Using CHGNet 0.3.0 in the chgnet package, candidates from 10 crystals with the wurtzite structure are calculated one after another until one has a density of 5.031 g/cm³, within 0.100 g/cm³.

The table gives the known mean atomic mass for every candidate.

```json
[
  {"candidate": "MgS", "mean atomic mass (u)": 28},
  {"candidate": "AlP", "mean atomic mass (u)": 29},
  {"candidate": "AlAs", "mean atomic mass (u)": 51},
  {"candidate": "MgSe", "mean atomic mass (u)": 52},
  {"candidate": "CdS", "mean atomic mass (u)": 72},
  {"candidate": "LiBr", "mean atomic mass (u)": 43},
  {"candidate": "BN", "mean atomic mass (u)": 12},
  {"candidate": "InP", "mean atomic mass (u)": 73},
  {"candidate": "GeTe", "mean atomic mass (u)": 100},
  {"candidate": "BAs", "mean atomic mass (u)": 43}
]
```

Earlier results for crystals with the wurtzite structure show that those with a higher mean atomic mass mostly have a higher density. This guides the choice here.

The first candidate is CdS. Its density comes out at 4.573 g/cm³.

Below the target. A higher mean atomic mass is tried with InP (73 u), which gives 4.583 g/cm³.

Too low. Next comes GeTe, with a higher mean atomic mass of 100 u, giving 4.968 g/cm³.

That matches the target of 5.031 g/cm³, so this is the crystal sought. The search ends after three runs.